The question here is which of 15 films with (010) faces has an ionisation energy of 6.364 eV, within 0.200 eV. The ionisation energy is calculated for one candidate at a time with PBE+D3 in CP2K. Structural relaxation had already been done with PBE, and the calculations use those structures.

Listed in the following table is the band gap of each candidate, as obtained in earlier calculations.

```
candidate             crystal structure                     film  band gap (eV)
GaInS3(010)                          Cm                    7.7 Å          1.873
AlGaInAs3(010)                        –  10 Å, As at the surface          0.796
BaSeS(010)                           Cc                    4.9 Å          1.555
Al5Ga5In5As9P6(010)                   –   10 Å, P at the surface          0.820
SiCO4(010)                           Cc                    3.9 Å          5.941
Cd3HgSe2S2(010)                      Cm                    8.6 Å          1.383
Al2Ga2InAs5(010)                     Cm                    6.2 Å          0.412
SiO2(010)                        Pna2_1                   10.7 Å          4.028
GaInAsP(010)                         Cm                   10.3 Å          1.069
Al5Ga5In5Sb6As9(010)                  –  10 Å, Sb at the surface          0.276
AlGa3Bi2As2(010)                     Cm                   10.8 Å          0.444
BaCa2F6(010)                       Immm                    8.7 Å          4.982
CuBiTeSe(010)                    Pmc2_1                    4.4 Å          0.803
KSb(010)                         P2_1/c                    7.1 Å          0.215
Bi3SbTe5Se(010)                      Cm                    4.3 Å          1.472
```

The choice of the next candidate draws on earlier results for films with (010) faces: there, a larger band gap mostly accompanies a higher ionisation energy.

With Al2Ga2InAs5(010) as the first candidate, the result is 5.152 eV. Since the value is too low, a crystal with a larger band gap is chosen next. This is GaInS3(010), with 1.873 eV, and it gives 6.305 eV. Here the tolerance is met, and this crystal is the one that was looked for.